**Screening crystals of three elements for a chosen minimum direct gap**

Which of 12 crystals of three elements has a minimum direct gap of 1.614 eV, within 0.050 eV? We calculate the minimum direct gap one candidate at a time with rSCAN in VASP 6.6.1. The relaxed structures come from rev-vdW-DF2.

The mean atomic mass of each candidate is already known:

| candidate | structure | mean atomic mass (u) |
|---|---|---|
| MoTeSe | P6_3mc | 100.8 |
| Pb2SeS | Amm2 | 131.4 |
| Ge4Se3S | Pm | 69.9 |
| AlBN2 | Pmm2 | 16.5 |
| Pb2SeS | P4/mmm | 131.4 |
| Sn2AsF | Pmn2_1 | 82.8 |
| TiGeO3 | R-3 | 33.7 |
| ZnSnS2 | P-6m2 | 62.1 |
| MgSnS2 | P4mm | 51.8 |
| GeSb2Se4 | R3m | 90.3 |
| Sn3SeS2 | C2/m | 83.2 |
| PbSnS2 | P4mm | 97.5 |

We use a trend from earlier results for crystals of three elements: where the mean atomic mass is higher, the minimum direct gap is mostly smaller. We calculate ZnSnS2 first and get 1.535 eV. This is too low, so we pick a crystal with a lower mean atomic mass: MgSnS2, at 51.8 u. It gives 1.513 eV. For MgSnS2, the value moved away from the target. The mean atomic mass does not explain everything, so we keep searching. Since the result is too low, the next candidate has a lower mean atomic mass: TiGeO3, at 33.7 u, giving 1.625 eV. This is the crystal we wanted. We stop here.